Searching crystals of space group Cm for a target density of states near the Fermi level

Which of 8 crystals of space group Cm has a density of states near the Fermi level of 0.581 states/eV per atom, within 0.010 states/eV per atom? The density of states near the Fermi level is calculated with WC in GPAW, one candidate at a time. Before these calculations, all structures were relaxed with a different method, PBE. For all candidates, the mean atomic mass is known in advance:

```json
[
  {"candidate": "Zr3HfC2N2", "mean atomic mass (u)": 63.02},
  {"candidate": "In2Ni3Au2", "mean atomic mass (u)": 114.24},
  {"candidate": "Ni3Au2Sb2", "mean atomic mass (u)": 116.22},
  {"candidate": "Al3Co2Ag", "mean atomic mass (u)": 51.11},
  {"candidate": "GePb3C6", "mean atomic mass (u)": 76.63},
  {"candidate": "Ni3Au2Sn2", "mean atomic mass (u)": 115.35},
  {"candidate": "Si3GeC6", "mean atomic mass (u)": 22.90},
  {"candidate": "GeSn3C6", "mean atomic mass (u)": 50.08}
]
```

Earlier results hold a useful trend for crystals of space group Cm. Their densities of states near the Fermi level mostly rise with their mean atomic masses, so a higher mean atomic mass points to a higher density of states near the Fermi level, and this guides the choice. The calculation for GePb3C6, the first candidate, gives 0.279 states/eV per atom. This is too low, so the next candidate has a higher mean atomic mass: Ni3Au2Sb2, at 116.22 u. It gives 0.583 states/eV per atom. After two runs, Ni3Au2Sb2 gives 0.583 states/eV per atom and meets the target.